The search covers 10 crystals that contain titanium, and ends when a candidate with a volume per atom of 12.3 Å³, within 0.6 Å³, is found. Each PBE calculation is done in VASP 6.6.1. Each candidate's mean atomic mass is available beforehand and is given in the table.

```
candidate           mean atomic mass (u)
NaTi (Cmmm)                        35.43
Zr3TiC4 (Pm-3m)                    46.20
TiSn (rock salt)                   83.29
TiHg3Sb2 (P4mm)                   148.86
Ti4Ta (P-43m)                      74.48
SrTi2O4 (R-3m)                     35.34
TiZn3 (Cu3Au type)                 61.00
Zr3Ti (Cu3Au type)                 80.38
Ti2GaS3 (P1)                       43.61
SrTiTe2 (R-3m)                     97.67
```

Among crystals that contain titanium, a higher mean atomic mass has mostly gone with a larger volume per atom in earlier results. The search uses this to pick the next candidate.

The first calculation, for Ti2GaS3, gives a volume per atom of 17.3 Å³. As the result is too high, the search moves to a lower mean atomic mass, choosing SrTi2O4 (35.34 u). This gives 12.2 Å³. This crystal is therefore the one that was looked for, and no further candidates need checking.